Which of 12 crystals that contain gallium has a band gap of 1.902 eV, within 0.080 eV? We calculate band gap for one candidate at a time, at the PBEsol level with VASP 6.6.1.

Earlier calculations give the mean nearest-neighbour distance of each candidate, as listed below.

| candidate | structure | mean nearest-neighbour distance (Å) |
|---|---|---|
| Ga6AsP3N2 | P1 | 2.1035 |
| Al3Ga3AsP5 | Cm | 2.3677 |
| K2GaInSe4 | I-42m | 2.6950 |
| SrGa2Au3 | P6/mmm | 2.7658 |
| Sc2Al2GaInN6 | P1 | 2.0799 |
| Al4GaSb5 | R3m | 2.6637 |
| Mn3GaCo4 | Cmmm | 2.4247 |
| Ga6InSb5N2 | R3m | 2.3817 |
| Ta3V3GaGe | R3 | 2.5286 |
| Al3Ga2In3P8 | Cm | 2.3889 |
| Mg6GaCu | Amm2 | 2.9399 |
| Y2Sc3GaN6 | R3 | 2.0813 |

Among crystals that contain gallium, a larger mean nearest-neighbour distance has mostly gone with a smaller band gap in earlier results. The choice of candidates follows this trend.

1. The first candidate, Ga6InSb5N2, gives a band gap of 0.000 eV.
2. Since the value is too low, Y2Sc3GaN6 is tried next, having a smaller mean nearest-neighbour distance of 2.0813 Å. It yields 0.947 eV.
3. Next is Sc2Al2GaInN6, whose mean nearest-neighbour distance of 2.0799 Å is smaller. Its result is 1.967 eV.

Matching the target of 1.902 eV, this crystal is the one sought, found after three runs.